It is to be determined at which number of layers an ionisation energy of 4.319 eV ± 0.030 eV is obtained for SnO (P4/nmm). LDA calculations are run in SIESTA 5.4.2 for this. Only the settings 1, 2, 3 and 4 layers can be used for the runs.

A first run at 4 layers gives 4.245 eV. Too low a value was returned by the first run, made at an extreme setting. This left settings on a single side, of which 3 layers was taken next. It gave 4.315 eV. The target of 4.319 eV is reached within the tolerance. No further settings were tried.